For TiSi (Pnma), which biaxial strain in the (001) plane gives a volume per atom of 14.955 Å³, within 0.020 Å³? Each run is a PET-OMat-S calculation in UPET 0.3.1. Runs can be made only at -2.25, -1.5, -0.75 and 0 %. Settings in between cannot be run.

First run: -2.25 %, giving 14.463 Å³. Because stretching a crystal usually gives it more volume and the current value is too low, the next setting to try is -1.5 %. This yields 14.621 Å³. Draw a straight line through the last two results. It meets the target at roughly +0.09 %. Next run: 0 %, giving 14.949 Å³. This lies within the tolerance. The search ends.